### Finding the pressure that gives NbMo (Cmmm) a wanted volume per atom

At which pressure does the volume per atom of NbMo (Cmmm) reach 15.93 Å³, within 0.04 Å³? We answer this with MACE-MPA-0 calculations in MACE 0.3.16. The choice is limited to 0, 4, 8 and 16 GPa, the only settings at which runs can be made.

The first run, at 0 GPa, gives 16.79 Å³. So far the result is too high. We know that pressure lowers the volume per atom, so we move to 4 GPa and get 16.53 Å³. Draw a straight line through the last two results: it hits the target near 13.2 GPa. The nearest setting we can use is 16 GPa, and it gives 15.92 Å³. The result is within the tolerance, so no more runs are needed. The search took three runs.